Which of 9 films with (11-20) faces reaches an electron affinity of 4.173 eV, within 0.100 eV? To answer this, I computed the electron affinity of one candidate at a time with PBEsol in VASP.

From earlier calculations, I compiled the band gap of all candidates, as listed below.

| candidate | crystal structure | film | band gap (eV) |
|---|---|---|---|
| Sc2O3(11-20) | P-3m1 | 10.1 Å | 3.1 |
| SrCdSnH2(11-20) | P3m1 | 7.1 Å | 0.7 |
| Li2Ga2TeS3(11-20) | – | 8 Å, Te at the surface | 1.7 |
| InN(11-20) | – | 7 Å, In at the surface | 0.5 |
| Si2Sn(11-20) | P3m1 | 6.2 Å, H-capped | 1.4 |
| La2SeO2(11-20) | P-3m1 | 4.0 Å | 2.5 |
| AlInTeC(11-20) | R3m | 7.2 Å | 0.4 |
| Ga3In2Sb5(11-20) | R3m | 4.4 Å | 1.0 |
| LiAgF2(11-20) | P6_3/mmc | 7.3 Å | 1.7 |

Earlier results for films with (11-20) faces show that those with a larger band gap mostly have a smaller electron affinity. I used this trend to guide the choice of candidates.

The search opened with Sc2O3(11-20), which yielded 1.820 eV.

The result lies below the target, which calls for a smaller band gap. I took Ga3In2Sb5(11-20), at 1.0 eV, and its calculation gave 3.859 eV.

Drawing a straight line through the two most recent points, I expect the target at a band gap of roughly 0.7 eV. I therefore calculated SrCdSnH2(11-20), whose band gap of 0.7 eV is the closest left, and obtained 3.742 eV.

The calculation for SrCdSnH2(11-20) departs from the rule of thumb, moving away from the target. Other factors besides the band gap evidently play a role. I proceeded with the search. Since the result is below the target, the next candidate was AlInTeC(11-20), with a smaller band gap of 0.4 eV. This gave 4.218 eV.

The crystal thus meets the criterion, and the search was complete after four runs.